Biaxial strain in its plane as a control parameter for the mean nearest-neighbour distance of WS2 (single layer)

This section determines the biaxial strain in its plane at which the mean nearest-neighbour distance of WS2 (single layer) equals 2.422 Å to within 0.002 Å, using PET-MAD-S 1.6 calculations in UPET. Only the settings -2, -1, 0, +1 and +2 % are accessible to the calculations.

At -2 %, the first calculation yields 2.397 Å. The current value is too low. It is known that stretching a crystal usually moves its atoms apart. The search therefore moves to 0 %, which yields 2.413 Å. From a linear estimate based on the last two runs, the target lies at about +1.1 %. The next run is therefore made at +1 %, the nearest available setting, and gives 2.422 Å. With this result inside the tolerance, the search ends.